## Finding the biaxial strain in the (11-20) plane that gives InCuO2 (R-3m) a chosen in-plane stress

Our question: at what biaxial strain in the (11-20) plane does the in-plane stress of InCuO2 (R-3m) reach -1.98 GPa, within 0.40 GPa? We answer it with PBEsol calculations in VASP. Our choice is limited to -1.6, -0.8, +0.8 and +1.6 %. Any other setting is outside what we can compute.

The first run is at +0.8 %. It gives 2.14 GPa. Physics tells us that more stretching needs more tensile stress. The value is too high, so we step to -0.8 %. The result is -2.17 GPa. This is within the tolerance, and the search ends. In total we made two runs.